### Locating the pressure at which TlReS4 (I4_1/amd) reaches a target minimum direct gap

The question is which pressure brings the minimum direct gap of TlReS4 (I4_1/amd) to 0.89 eV, within 0.02 eV. Calculations with revTPSS in VASP 6.6.1 answer it. Runs are available only at 0, 1, 2 and 3 GPa.

Run 1 at 3 GPa yields 0.82 eV. The first run used the setting at one end of the range, and its value came out too low. That leaves only the settings on one side, so 1 GPa is tried next. It gives 1.01 eV. A straight line through the last two runs reaches the target at about 2.3 GPa. The nearest available setting, 2 GPa, gives 0.90 eV. This meets the target of 0.89 eV within tolerance, so no further runs are needed.

The table gives every run in chronological order.

| pressure (GPa) | minimum direct gap (eV) |
|---|---|
| 3 | 0.82 |
| 1 | 1.01 |
| 2 | 0.90 |